**Finding a target mean nearest-neighbour distance within crystals that contain indium**

Which of 9 crystals that contain indium has a mean nearest-neighbour distance of 2.412 Å, within 0.020 Å? The mean nearest-neighbour distance is calculated for one candidate at a time with PBEsol+D3(BJ) in GPAW 26.7.0. The table below lists the known mean atomic mass of every candidate.

| candidate | structure | mean atomic mass (u) |
|---|---|---|
| Al2InAsP2 | I-4m2 | 51 |
| AlGaIn2O6 | R3 | 42 |
| NaInS2 | R-3m | 50 |
| LiInC | half-Heusler | 45 |
| GaInAs2 | P3m1 | 84 |
| InAg2Au | P-6m2 | 132 |
| Ga3InSb4 | P3m1 | 101 |
| RbCaInP2 | P-4m2 | 60 |
| Ga2InP3 | P3m1 | 58 |

Earlier results for crystals that contain indium show a tendency for the mean nearest-neighbour distance to be larger when the mean atomic mass is higher. This is used to guide the selection. For Ga3InSb4, the first candidate, the mean nearest-neighbour distance comes out as 2.640 Å. Because this is too high, the search moves to RbCaInP2, a crystal with a lower mean atomic mass of 60 u. Its result is 2.818 Å. The result for RbCaInP2 moved away from the target, against the rule of thumb, so the mean atomic mass is not all that counts. The search continues. Since the result is too high, the next candidate should have a lower mean atomic mass. We choose AlGaIn2O6, with 42 u, and obtain 1.971 Å. The last two results define a straight line that reaches the target at a mean atomic mass of about 51 u. The nearest candidate still available is Al2InAsP2, with 51 u, and its result is 2.402 Å. The search thus ends with this crystal, which meets the target within the tolerance.